# Searching crystals of space group P-3m1 for a target maximum zone-centre phonon frequency without LO shift

The target is a maximum zone-centre phonon frequency without LO shift of 182 cm⁻¹, with a tolerance of 20 cm⁻¹, among 13 crystals of space group P-3m1. Each candidate is calculated in turn with r2SCAN+rVV10 in VASP. Below, each candidate is shown with its mean atomic mass, which is available in advance.

| candidate | mean atomic mass (u) |
|---|---|
| In2Pb2Se5 | 115 |
| Ge2Sb2Te5 | 114 |
| GaInS2 | 62 |
| TiSnS4 | 49 |
| GaInTeSe | 98 |
| PtSnS4 | 74 |
| BSbAs2 | 71 |
| HfSeS | 97 |
| BSbP2 | 49 |
| Ce2TiO6 | 47 |
| Ga2TeSe | 87 |
| GaInTe2 | 110 |
| HfSnS4 | 71 |

Among crystals of space group P-3m1, a higher mean atomic mass has mostly gone with a lower maximum zone-centre phonon frequency without LO shift in earlier results, and the search uses this as a guide. The search begins with HfSnS4, which gives 361 cm⁻¹. That is too high, so a crystal with a higher mean atomic mass comes next: GaInTeSe, with 98 u. It gives 257 cm⁻¹. With the result too high, GaInTe2 follows, having a higher mean atomic mass of 110 u. It gives 247 cm⁻¹. Too high. The search turns to In2Pb2Se5, whose mean atomic mass of 115 u is higher, and finds 193 cm⁻¹. With this result, the search has found its crystal.